This brief looks for the pressure at which LiAuO (Fddd) has a density of 9.964 g/cm³, to within 0.090 g/cm³. The calculations use PET-MAD-S 1.6 and are run with UPET 0.3.1. For reference, the available settings are 0, 5, 10, 15 and 20 GPa, and no others.

A first run is made at 0 GPa. The result is 9.469 g/cm³. The value so far is too low. Since pressure raises the density, the next run moves to 10 GPa, which gives 10.510 g/cm³.

A linear estimate based on the two most recent runs points to about 4.8 GPa. Running at the nearest setting, 5 GPa, gives 10.026 g/cm³. This lies within the tolerance, so the search ends after three runs.

The table below lists every run described above, in the order in which they were made.

| pressure (GPa) | density (g/cm³) |
|---|---|
| 0 | 9.469 |
| 10 | 10.510 |
| 5 | 10.026 |